## A search among films that contain chlorine for a chosen electron affinity

In this section, 11 films that contain chlorine were searched for one with an electron affinity of 3.4 eV to within 0.1 eV. The runs were made one after another with HSE06 in VASP. All structures used here had first been relaxed with PBEsol. Previous calculations supplied the band gap of all candidates, which are set out in the following table.

| candidate | crystal structure | film | band gap (eV) |
|---|---|---|---|
| Li3ICl2(100) | I4/mmm | 3.9 Å | 4.41 |
| Cu2Ag3Cl5(110) | – | 10 Å, Cu at the surface | 2.16 |
| KCl(001) | rock salt | 18.7 Å | 6.26 |
| CsAgCl2(001) | – | 14 Å, Ag at the surface | 3.56 |
| Cd2AsCl(11-20) | P3m1 | 8.9 Å | 1.44 |
| LiInCl2(001) | – | 9 Å, Li at the surface | 3.18 |
| Cd2PCl(11-20) | P3m1 | 6.5 Å | 1.98 |
| KNa2Cl3(010) | Immm | 14.8 Å | 6.24 |
| Cu5Cl3F2(110) | – | 9 Å, F at the surface | 2.10 |
| LiAgCl2(11-20) | R3m | 4.0 Å | 4.76 |
| Li2AgCl3(010) | Immm | 7.9 Å | 4.61 |

Among films that contain chlorine, a larger band gap had mostly gone with a smaller electron affinity in earlier results. The choice of candidates followed this trend.

1. The first candidate was Li2AgCl3(010), whose electron affinity came out at 2.2 eV.
2. Too low a value led to LiInCl2(001), whose band gap of 3.18 eV was smaller. The calculation gave 3.1 eV.
3. A straight line through the last two results put the target at a band gap of about 2.70 eV. Of the candidates left, Cu2Ag3Cl5(110) came nearest, at 2.16 eV, and it gave 4.7 eV.

The search ended without a match. Taken together with the rule that had guided it, the results indicated that the desired crystal would have its band gap between 2.16 eV and 3.18 eV, yet none of the candidates still untried fell within that range. The nearest value obtained was that of LiInCl2(001), at 3.1 eV.